Our task concerns HfTiO4 (I-4m2). We look for the pressure at which its maximum zone-centre phonon frequency without LO shift is 726 cm⁻¹, within 4 cm⁻¹. The calculations use LDA and run in Quantum ESPRESSO. Only the following settings can be chosen for a run: 0, 5, 10 and 20 GPa.

First we try 20 GPa. We obtain 789 cm⁻¹.

The first run sat at one end of the range of settings, and its result came out too high. That leaves settings on one side only. The next run, at 5 GPa, gives 728 cm⁻¹.

This value lies within the tolerance. The search ends after two runs.